At which biaxial strain in the (0001) plane does the mean nearest-neighbour distance of MgZn4O5 (R-3m) come to 2.084 Å, within 0.001 Å? This was determined from rigid-ion Morse calculations in LAMMPS. Within this study, runs can be made at -1.5, -1, -0.5 and 0 % and at no other setting.

The first run, at 0 %, gives 2.089 Å.

At this stage the result was too high. It is known that stretching a crystal usually moves its atoms apart, so -0.5 % was chosen next, giving 2.084 Å.

The result agrees with the target of 2.084 Å within the tolerance, so the search stopped here.